Finding the biaxial strain in the (110) plane that gives Ta (bcc) the mean nearest-neighbour distance I want

The question is at which biaxial strain in the (110) plane the mean nearest-neighbour distance of Ta (bcc) reaches 2.8133 Å, within 0.0030 Å, and r2SCAN calculations in GPAW 26.7.0 are used to find it. The choice is restricted to 0, +1.5, +3 and +4.5 %, since those are the only settings at which runs can be made.

The first run, at 0 %, gives 2.8665 Å. The first run used the setting at the very end of the range, and its result was too high, so the search continued with the settings on the only side left, beginning with +1.5 %. It gave 2.8502 Å. Following a linear estimate based on the last two runs, the target lies near +4.9 %. The nearest available choice, +4.5 %, gives 2.8149 Å. That falls within the tolerance, so no further runs are needed.